The question is which of 10 crystals of space group Pm has a minimum direct gap of 1.3 eV, within 0.1 eV. We calculate the minimum direct gap one candidate at a time with r2SCAN+rVV10 in VASP. The geometries were taken as relaxed with PBE, a different method from the one used for these results. Each candidate's mean atomic mass is known beforehand and is listed here.

\begin{tabular}{lr}
\hline
candidate & mean atomic mass (u) \\
\hline
Cd2Pb2Se3S & 114 \\
Hg2Pb2Se3S & 136 \\
Si4GeSnN8 & 30 \\
Zn2Pb2Se3S & 102 \\
GaAl3N4 & 26 \\
Si13Ge3 & 36 \\
KLiH2O2 & 13 \\
Ga8As3P5 & 59 \\
ZrHfTi2O8 & 41 \\
TaSbS5 & 66 \\
\hline
\end{tabular}

For crystals of space group Pm, earlier results point to a trend: as the mean atomic mass goes up, the minimum direct gap mostly goes down. So a higher mean atomic mass suggests a smaller minimum direct gap, and we pick accordingly. Our first run is on Zn2Pb2Se3S, which gives 1.0 eV. Since the value is too low, we try TaSbS5, which has a lower mean atomic mass of 66 u. Result: 0.7 eV. That went the wrong way. TaSbS5 does not follow the rule of thumb, which tells us mean atomic mass is not all that counts. On with the search. Since the value is too low, we try ZrHfTi2O8, which has a lower mean atomic mass of 41 u. Result: 3.2 eV. A linear estimate from the last two points lands at about 60 u for mean atomic mass. The closest remaining candidate is Ga8As3P5 (59 u), which gives 1.3 eV. This crystal fits the requirement, which wraps up the search after four runs.